We are looking among 11 crystals of three elements for one with a minimum direct gap of 2.605 eV, to within 0.080 eV. Each candidate is calculated separately with r2SCAN+rVV10 in the unnamed code.

The table below lists the mean nearest-neighbour distance of each candidate, taken from earlier calculations.

```
candidate,structure,mean nearest-neighbour distance (Å)
HgZnTe2,I-42d,2.6815
Ca2PbO4,Pbam,2.2150
SiPbN2,P3m1,1.8789
SiPS3,Pc,2.0873
AlBO3,R-3c,1.4858
GaInAs2,R3m,2.4925
WMoTe4,Cm,2.7208
ScAlN2,P-6m2,2.0316
Pb2SeS,P4/nmm,2.9765
ScB2N3,Fmm2,1.5432
ZnWO4,I4_1/a,1.8417
```

To pick candidates we lean on earlier results for crystals of three elements: those with a larger mean nearest-neighbour distance mostly have a smaller minimum direct gap.

The first candidate is SiPbN2. Its minimum direct gap comes out as 1.651 eV.

Since we fell short, we look for a smaller mean nearest-neighbour distance. AlBO3, at 1.4858 Å, gives 6.933 eV.

Drawing a straight line through the last two points, we expect the target near a mean nearest-neighbour distance of 1.8079 Å. So we take ZnWO4 (1.8417 Å) and get 2.559 eV.

The result lies within the tolerance, so this crystal is the one we wanted.